Goal: a band gap of 1.396 eV (within 0.020 eV) for SiC (P3m1), to be reached by adjusting the biaxial strain in the (0001) plane. All runs used G0W0@PBE in VASP. Geometry: relaxed with PBEsol prior to the calculations recorded here. We could run the calculations at -1.5, -0.75, 0, +0.75 and +1.5 %, and at no other settings.

The first run, at 0 %, gave 1.287 eV.

Since the value was too low and one run gave no direction, the next run was placed at +1.5 %. Result: 1.471 eV.

A straight line through the last two runs reached the target at about +0.89 %. The nearest available setting was +0.75 %, which gave 1.385 eV.

That met the target within the tolerance. The search was closed after three runs.